Which of 12 crystals of space group P3m1 that contain nitrogen has a band gap of 0.713 eV, within 0.100 eV? I calculated the band gap with RPBE in VASP, one candidate at a time. Before these calculations, I had relaxed the crystal structures with PBEsol. Here is the mean atomic mass of each candidate, known in advance:

| candidate | mean atomic mass (u) |
|---|---|
| InAlN2 | 42 |
| YScIn2N4 | 52 |
| GaInN2 | 53 |
| AlGaAsN | 46 |
| HfTi3Nb2N6 | 49 |
| AlB2N3 | 15 |
| ScAlN2 | 25 |
| ScGaN2 | 36 |
| YAlIn2N4 | 50 |
| AlIn2P2N | 55 |
| AlAsN2 | 32 |
| YAlN2 | 36 |

For crystals of space group P3m1 that contain nitrogen, earlier results show a clear tendency: a higher mean atomic mass mostly comes with a smaller band gap. I let this guide the choice.

The search opens with AlGaAsN, whose band gap turns out to be 0.000 eV.

Falling short of the target, I turned to a crystal with a lower mean atomic mass, ScGaN2 at 36 u. It gives 2.529 eV.

A straight line through the last two results puts the target at a mean atomic mass of about 43 u. Of the remaining candidates, InAlN2 comes nearest (42 u), and it gives 0.718 eV.

This is the crystal I was looking for, and the search ends after three runs.